# Finding a chosen effective electron mass among crystals that contain tin

Goal: among 8 crystals that contain tin, find one with an effective electron mass of 0.17 mₑ (tolerance 0.02 mₑ). Each candidate is calculated separately in GPAW at the PBEsol+D3(BJ) level. Before these calculations, all structures had been relaxed using PBE.

Earlier calculations give the band gap of each candidate:

| candidate | structure | band gap (eV) |
|---|---|---|
| SiSn2CO8 | C2 | 2.4 |
| LiLaSn2O6 | Fm-3m | 1.3 |
| Ge2SnO6 | C222 | 2.3 |
| SnSiO4 | C2 | 2.9 |
| Na4SnS4 | P-42_1c | 2.0 |
| Mg4SnPbO8 | F-43m | 0.9 |
| SnC2O6 | C222 | 2.0 |
| SiGeSn2O8 | Pm | 1.1 |

Earlier results for crystals that contain tin show that those with a larger band gap mostly have a larger effective electron mass. This guides the choice.

Run 1 is SiSn2CO8. Result: 0.62 mₑ. The result is above target. Next comes LiLaSn2O6, whose band gap is smaller at 1.3 eV, and it gives 0.20 mₑ. A straight line through the last two results puts the target at a band gap of about 1.2 eV. Nearest among those left is SiGeSn2O8 (1.1 eV), which gives 0.21 mₑ. SiGeSn2O8 does not fit the trend and moves the value away from the target. The band gap cannot be the whole story. Since the value is too high, a crystal with a smaller band gap is chosen next. This is Mg4SnPbO8, with 0.9 eV, and it gives 0.17 mₑ. It meets the target of 0.17 mₑ. This is the crystal sought.